## A target maximum zone-centre phonon frequency without LO shift among crystals of space group P4/mmm

Here we have 10 crystals of space group P4/mmm, and we want the one whose maximum zone-centre phonon frequency without LO shift is 405.40 cm⁻¹, give or take 20.00 cm⁻¹. The maximum zone-centre phonon frequency without LO shift of each candidate gets calculated with MACE-MPA-0 in MACE 0.3.16, one after the other.

We can write down the mean nearest-neighbour distance for each candidate, since earlier calculations already give it:

```
candidate,mean nearest-neighbour distance (Å)
NaCa2V3O10,1.973
TlCuPb2O5,2.193
CuMo,2.605
MnCoPd6,2.750
TaNbN2,2.224
LiAgBrCl,2.805
Zn4Bi2S,2.779
Co2NiRu,2.552
VPb2BiO6,2.157
Sn2SeS,2.979
```

So for crystals of space group P4/mmm, earlier results say the mean nearest-neighbour distance and the maximum zone-centre phonon frequency without LO shift mostly move in opposite directions. A larger mean nearest-neighbour distance tends to mean a lower maximum zone-centre phonon frequency without LO shift, and we pick on that basis.

1. Our first calculation is for CuMo, which comes to 225.15 cm⁻¹.
2. Below the target. Next is Co2NiRu, whose mean nearest-neighbour distance is smaller at 2.552 Å, giving 210.90 cm⁻¹.
3. So Co2NiRu is a step the wrong way, which tells us there's more to this than the mean nearest-neighbour distance. With the result below the target, we try TlCuPb2O5, whose mean nearest-neighbour distance of 2.193 Å is smaller. Its result is 587.51 cm⁻¹.
4. The result exceeds the target, and the search turns to a larger mean nearest-neighbour distance. The choice is TaNbN2, at 2.224 Å, which yields 416.98 cm⁻¹.

That matches 405.40 cm⁻¹, so the search ends here after four runs.